### Selecting from crystals of space group I4mm that contain copper by their Drude plasma energies

The task is to find, among 14 crystals of space group I4mm that contain copper, one whose Drude plasma energy is 4.5 eV within 0.1 eV. Candidates are calculated one by one with PBEsol, using VASP. As a starting point, the volume per atom of each candidate is taken from earlier calculations and shown in the table.

```
candidate   volume per atom (Å³)
Cu2Au2SnSb                18.011
NiCuSn                    14.213
InNiCu                    13.864
AlCuRu                    12.848
NiCuRu                    11.816
TiAlCu                    14.095
InCu2Au2Sb                17.741
Cu2AuPdSn2                16.994
NiCu2AuSn2                16.103
AlNiCu                    11.719
CoNiCu                    10.700
AlCoCu                    11.532
Cu2AgAuSn2                17.791
Cu2Au2BiSb                18.882
```

In the search that follows, one guide is the trend seen earlier for crystals of space group I4mm that contain copper: where the volume per atom is larger, the Drude plasma energy is mostly higher as well.

1. A first calculation, for Cu2AgAuSn2, yields a Drude plasma energy of 7.0 eV.
2. Since the value exceeds the target, the search moves to AlCoCu, whose volume per atom of 11.532 Å³ is smaller. Its result is 4.5 eV.

With this result inside the tolerance, the search among the crystals stops here.